## Finding the biaxial strain in the (001) plane that gives TaVF (Cm) a chosen density

Using PBEsol in SIESTA 5.4.2, we look for the biaxial strain in the (001) plane at which the density of TaVF (Cm) equals 9.999 g/cm³ to within 0.020 g/cm³. Keep in mind that calculations can be run only at 0, +1, +2 and +3 %, so the answer has to be one of these settings.

The search begins at 0 %, with a result of 10.405 g/cm³.
The result so far is too high, and stretching a crystal usually lowers its density. On that basis the search continues with +1 %, which returns 10.273 g/cm³.
Drawing a straight line through the last two results, we expect the target at about +3.1 %. The nearest setting we can use is +3 %, and it gives 10.006 g/cm³.
That is close enough to the target of 9.999 g/cm³, and the search stops after three runs.